At which biaxial strain in the (001) plane does the volume per atom of Si2GeN4 (P2_1/m) come to 11.000 Å³, within 0.030 Å³? I settle this with PET-OMat-S calculations in UPET 0.3.1. The set of settings I can compute is fixed to -2, -1, 0, +1 and +2 %, and no other setting can be checked.

I begin with a run at 0 % and obtain 11.285 Å³. So far the value is too high. It is known that stretching a crystal usually gives it more volume. I therefore choose -2 % as the next setting and obtain 10.991 Å³.

With this the target is met, and I close the search after two runs. An interpolation between the runs puts exactly 11.000 Å³ at roughly -1.94 %.